## Finding a wanted band gap among crystals that contain nitrogen

Which of 13 crystals that contain nitrogen has a band gap of 0.896 eV, to within 0.090 eV? We calculate the band gap one candidate at a time with rev-vdW-DF2 in VASP.

From earlier calculations, the candidates have the following mean nearest-neighbour distances.

\begin{tabular}{lrr}
\hline
candidate & structure & mean nearest-neighbour distance (Å) \\
\hline
Mg2NCl & P-6m2 & 2.202 \\
GaAlN2 & P3m1 & 1.912 \\
Ga5BN6 & P-62m & 1.722 \\
Al2Ga3Sb2N3 & R3m & 2.087 \\
Ga3In2BN6 & P-6 & 1.758 \\
ScB2N3 & Amm2 & 1.547 \\
AlGa2B3N6 & R3 & 1.563 \\
CuC2N3 & Cmcm & 1.298 \\
AlB2As3N6 & Amm2 & 1.658 \\
AlH2N & P3m1 & 1.327 \\
MgInH2N & P-6m2 & 2.182 \\
AlPN2 & P3m1 & 1.826 \\
ScAlB2N4 & P3m1 & 1.724 \\
\hline
\end{tabular}

Among crystals that contain nitrogen, a larger mean nearest-neighbour distance has in earlier results mostly gone with a smaller band gap, and we use this to pick the next candidate.

First we calculate AlGa2B3N6 and obtain 2.213 eV.

Too high, so we pick a larger mean nearest-neighbour distance. For AlPN2, with 1.826 Å, we get 0.000 eV.

From the last two results, a linear estimate suggests a mean nearest-neighbour distance of about 1.720 Å. We take Ga5BN6, the nearest remaining crystal at 1.722 Å, and get 1.725 eV.

A straight line through the last two results puts the target at a mean nearest-neighbour distance of about 1.772 Å. Of the crystals left, Ga3In2BN6 comes nearest, at 1.758 Å, and gives 0.905 eV.

The search ends here, since this crystal is the one sought.